**Looking through point defects in crystals that contain selenium for a suitable change in volume per atom**

There are 10 point defects in crystals that contain selenium to choose from, and the one wanted has a change in volume per atom of -2.01 %, to within 0.09 %. Its change in volume per atom is found by calculations with PBE+D3(BJ) in GPAW, done for one candidate after another.

For each candidate, the distance to the site's neighbours has been calculated before, and the values are given in the table below.

<table>
<tr><th>candidate</th><th>crystal structure</th><th>defect</th><th>mean distance to neighbours (Å)</th></tr>
<tr><td>TiSn3Se8</td><td>P-3m1</td><td>Sb-doped, cell of 36 atoms</td><td>2.7500</td></tr>
<tr><td>TiMoSe4</td><td>P-6m2</td><td>25% As</td><td>2.5293</td></tr>
<tr><td>ZrHfSe2S2</td><td>P3m1</td><td>As-doped, +1% biaxial strain in the (0001) plane, cell of 24 atoms</td><td>2.6602</td></tr>
<tr><td>Ga2TeSe</td><td>R3m</td><td>Cd-doped, cell of 28 atoms</td><td>2.6525</td></tr>
<tr><td>TiSnSe4</td><td>P-3m1</td><td>Sb-doped, cell of 24 atoms</td><td>2.7397</td></tr>
<tr><td>ZrHf3Se3S5</td><td>Pm</td><td>P-doped, cell of 24 atoms</td><td>2.5417</td></tr>
<tr><td>GaSe</td><td>P-6m2</td><td>As-doped, −0.75% biaxial strain in the (0001) plane, cell of 32 atoms</td><td>2.4124</td></tr>
<tr><td>Ga4TeSe2S</td><td>P2/m</td><td>25% Cl</td><td>2.5827</td></tr>
<tr><td>Mo2SeS3</td><td>P-3m1</td><td>Te-doped, cell of 36 atoms</td><td>2.6856</td></tr>
<tr><td>Se</td><td>P3_121</td><td>5.56% Cl</td><td>2.6359</td></tr>
</table>

Earlier results for point defects in crystals that contain selenium show that those with a larger distance to the site's neighbours mostly also have a larger change in volume per atom. This was used to guide the choice of candidates.

1. The first candidate is TiMoSe4 with 25% As, and its change in volume per atom comes out as -1.36 %.
2. The result lies above the target, so As-doped GaSe is tried next, as its distance to the site's neighbours is smaller (2.4124 Å). It gives -2.04 %.

With this value inside the tolerance, this crystal is the one that was looked for.